The aim is to find, among 13 crystals of space group P3m1 that contain germanium, one with an elastic constant C44 of 14.82 GPa, within 1.00 GPa. Candidates are calculated one by one with SevenNet-0 in SevenNet. The table lists the mean nearest-neighbour distance of each candidate, taken from earlier calculations.

\begin{tabular}{lr}
\hline
candidate & mean nearest-neighbour distance (Å) \\
\hline
Si5Ge6C & 2.3164 \\
SiGe11 & 2.4707 \\
Co3Pt2Si3Ge2 & 2.3669 \\
Si4GeSnC4 & 1.9675 \\
Mg4GeSnO8 & 1.9265 \\
ZnIn6GeN8 & 2.0386 \\
Ge7Pb & 2.5247 \\
Ge11C & 2.3536 \\
Si3Ge2Sn & 2.4579 \\
SiGeSn2 & 2.5443 \\
Si3Ge5Sn2 & 2.4938 \\
Si2Ge3Sn3 & 2.5619 \\
Si3GeSn2C4 & 2.0575 \\
\hline
\end{tabular}

For crystals of space group P3m1 that contain germanium, earlier results link a larger mean nearest-neighbour distance to a lower elastic constant C44 in most cases, which helps pick the next candidate.

The first candidate is SiGeSn2, with an elastic constant C44 of 13.54 GPa. Too low. Next comes Si3Ge5Sn2, with a smaller mean nearest-neighbour distance of 2.4938 Å. Result: 11.37 GPa. Si3Ge5Sn2 breaks the rule of thumb by moving away from the target. The mean nearest-neighbour distance is not the only factor. The search continues from here. Since the value is too low, Si3Ge2Sn is tried next for its smaller mean nearest-neighbour distance of 2.4579 Å. It gives 22.37 GPa. The last result is too high. A larger mean nearest-neighbour distance points to SiGe11 (2.4707 Å), which gives 15.30 GPa. This is the crystal that was looked for, so the search ends.